Task: find the thickness of a film with (110) faces at which the minimum direct gap of AlN (zinc blende) reaches 3.21 eV, within 0.01 eV. Calculations use r2SCAN in VASP. All geometries come from a prior relaxation with PBEsol. The run grid is fixed at 4.6, 6.2, 7.7 and 9.3 Å. Points between these settings cannot be run.

We begin at 7.7 Å and get 3.24 eV. Too high, and one point cannot show the trend. Second run at 6.2 Å: 3.21 eV. The result is close enough to 3.21 eV. The search ends here, after two runs.